### Finding the pressure at which SiGe (C2/c) reaches a target mean nearest-neighbour distance

This section seeks the pressure that brings the mean nearest-neighbour distance of SiGe (C2/c) to 2.3792 Å, within 0.0010 Å. The calculations are done with MACE-MPA-0 in MACE. Within this work, runs are possible at 0, 0.5, 1, 1.5 and 2 GPa and at no other settings.

At 0 GPa, the first run yields 2.3934 Å. It is known that pressure usually brings the atoms closer together. With the present value too high, the next run therefore uses 1 GPa, which yields 2.3835 Å. Drawing a straight line through the last two results puts the target at about 1.43 GPa, so the next run is at 1.5 GPa, the nearest setting available. It gives 2.3788 Å. Here the tolerance is met, and the search stops after three runs in total.